Calculations with PBE in the unnamed code were used to determine at which pressure the minimum direct gap of Ba2TiSnO6 (P4/mmm) comes to 2.03 eV, within 0.01 eV. Runs are available at 0, 3, 6, 9 and 12 GPa and at no other settings, which means the setting in question can only be one of these.

Starting at 9 GPa, the calculation gives 2.15 eV. As the result is too high and the direction of change is not yet known, the next run is placed at 6 GPa, which yields 2.13 eV. Continuing in the same direction, the next run at 0 GPa gives 2.03 eV. This lies within the tolerance, so the search ends here after three runs.

For reference, the runs discussed so far are listed below in chronological order.

| pressure (GPa) | minimum direct gap (eV) |
|---|---|
| 9 | 2.15 |
| 6 | 2.13 |
| 0 | 2.03 |